# Lattice parameter b of CuRh (Cmmm) as a function of pressure

We seek the pressure that brings the lattice parameter b of CuRh (Cmmm) to 4.4972 Å, within 0.0050 Å, using PBE calculations in VASP 6.6.1. Runs can be made only at 0, 3, 6 and 12 GPa.

Run 1 (0 GPa): 4.5094 Å. The value so far is too high. Since pressure usually shortens the lattice parameters, the next setting is 6 GPa, on the side this indicates. It gives 4.4588 Å.

Between 0 GPa and 6 GPa the result crosses the target. Run at 3 GPa: 4.4830 Å. Search ended without a match. Adjacent settings 0 GPa and 3 GPa bracket 4.4972 Å, yet neither is within the tolerance. The nearer result is that of 0 GPa, 4.5094 Å. By linear interpolation, the target would be reached at about 1.4 GPa.

The following table gives every run above, in chronological order.

```
pressure (GPa)   b (Å)
0               4.5094
6               4.4588
3               4.4830
```